I want to know at which share of Rh replaced by Cu the Young's modulus of Rh (fcc) reaches 169 GPa, within 4 GPa. I answer this with PBEsol calculations in VASP 6.6.1. The available runs cover 0, 25, 50 and 100 % and nothing in between.

My first calculation is at 0 %. It gives 437 GPa.

My first run used a setting at one end of the available range, and the value came out too high. That left only the settings on one side. I ran 50 % next, and it gave 178 GPa.

I go further in the same direction, to 100 %, and obtain 158 GPa.

Neither 50 % nor 100 % gives a result within the tolerance, although these neighbouring settings bracket the target of 169 GPa. 50 % is the closer of the two, with 178 GPa. If the value changes linearly between them, the target lies at about 72 %.